My question here is simple: what share of Ge replaced by Zr brings the lattice parameter b of SiGe3O8 (P2/m) to 3.1438 Å, give or take 0.0100 Å? To find out, I ran CHGNet 0.3.0 calculations in the chgnet package. Only the following settings could be computed: 0, 33.3, 66.7 and 100 %.

The first calculation, at 0 %, comes out at 2.8584 Å. Because I had started at an extreme setting and fallen short, there was only one direction left to go. I moved to 66.7 % and obtained 3.0280 Å. That step went the right way but not far enough, so I went further, to 100 %. It gives 3.1421 Å. This is within the tolerance, so the search is over.